# The electron affinity of films that contain mercury and the choice of a suitable crystal

Among 12 films that contain mercury, one is sought whose electron affinity equals 4.14 eV within 0.02 eV. The candidates are calculated one after the other with PBE in GPAW. Earlier calculations give the following values of band gap for the candidates.

| candidate | crystal structure | film | band gap (eV) |
|---|---|---|---|
| ZnHgS2(11-20) | P3m1 | 4.0 Å | 2.172 |
| HgTe(110) | zinc blende | 4.7 Å | 1.284 |
| Cd2HgTe3(100) | I-4m2 | 4.7 Å | 1.540 |
| CdHg2Te2S(11-20) | P3m1 | 9.1 Å | 0.931 |
| MgHg2Te2Se(100) | I-4m2 | 6.9 Å | 0.877 |
| Hg3TeSeS(11-20) | P3m1 | 4.5 Å | 1.235 |
| Hg2PBr(11-20) | R3m | 4.3 Å | 1.968 |
| HgZnTe2(11-20) | R3m | 9.0 Å | 1.067 |
| ZnCdHg2S4(010) | Cm | 4.1 Å | 1.702 |
| CdHgTeS(11-20) | R3m | 4.4 Å | 1.707 |
| CdHgTeSe(11-20) | P3m1 | 9.1 Å | 1.141 |
| Cu2HgI4(101) | I-42m | 16.7 Å | 0.855 |

The choice is guided by earlier results for films that contain mercury: where the band gap is larger, the electron affinity mostly takes a smaller value.

For Cd2HgTe3(100), the first candidate, the calculation gives 3.77 eV. As the value falls short of the target, the next candidate should have a smaller band gap. This is Cu2HgI4(101), at 0.855 eV, which gives 4.38 eV. A straight line through the last two results puts the target at a band gap of about 1.125 eV. Of the crystals left, CdHgTeSe(11-20) comes nearest, with 1.141 eV. It gives 4.26 eV. The last two results suggest, by a linear estimate, a band gap of about 1.427 eV. HgTe(110) is closest among those left, at 1.284 eV. It yields 3.80 eV. The last two results, joined by a straight line, point to a band gap of about 1.178 eV. The nearest candidate left is Hg3TeSeS(11-20) (1.235 eV), which gives 4.14 eV. This crystal is therefore the one sought, and the search ends.